We are looking for a crystal with a band gap of 2.532 eV, give or take 0.100 eV, among 11 crystals of three elements. Each candidate is calculated in turn with PBE, using CP2K. These runs used structures relaxed previously with PBEsol. Known values of mean atomic mass for all candidates:

| candidate | mean atomic mass (u) |
|---|---|
| WSi3O8 (C2) | 33.0 |
| CrSiPb (C2) | 95.8 |
| Si2SnC3 (P3m1) | 35.2 |
| TiIrSi2 (P2_1/m) | 74.1 |
| Nb6AlPt (Pm-3) | 97.4 |
| AlCuRh (Fmmm) | 64.5 |
| Al2InN3 (P-3m1) | 35.1 |
| Ge2SnO6 (C222) | 40.0 |
| Ba3Zr2Te7 (I4/mmm) | 124.0 |
| ZnIn2Se4 (spinel) | 87.3 |
| SrSnO3 (cubic perovskite) | 50.9 |

Among crystals of three elements, a higher mean atomic mass has mostly gone with a smaller band gap in earlier results. The search uses this as a guide.

The calculation for Ba3Zr2Te7, the first candidate, gives 0.000 eV. As the result is below the target, the next candidate should have a lower mean atomic mass. SrSnO3, at 50.9 u, comes out at 1.242 eV. Since that is too low, Al2InN3 is run next for its lower mean atomic mass (35.1 u). It gives 2.530 eV. That is the one. Three runs in all.